Finding the biaxial strain in the (0001) plane that gives Ga4Tl4Se5S3 (P3m1) a target minimum direct gap

We ask at which biaxial strain in the (0001) plane the minimum direct gap of Ga4Tl4Se5S3 (P3m1) reaches 0.47 eV, within 0.03 eV. We answer this with r2SCAN+D3(BJ) calculations in VASP. Structural relaxation preceded these calculations and used PBE+D3(BJ). Calculations are available only at -2, -1, 0 and +1 %.

We begin with -2 %, which gives 0.70 eV. The opening run, at an extreme setting, returns too high a value. This leaves settings on one side only. With 0 %, the result is 0.37 eV.

A straight line through the last two runs reaches the target near -0.6 %. The nearest available setting is -1 %. It gives 0.54 eV. No available setting meets the target. The neighbouring settings -1 % and 0 % bracket 0.47 eV, but both miss the tolerance. -1 % comes closest and gives 0.54 eV. A straight line between the two results crosses the target near -0.6 %.

A complete list of runs, in order of execution, follows.

```
strain (%)  minimum direct gap (eV)
-2                             0.70
0                              0.37
-1                             0.54
```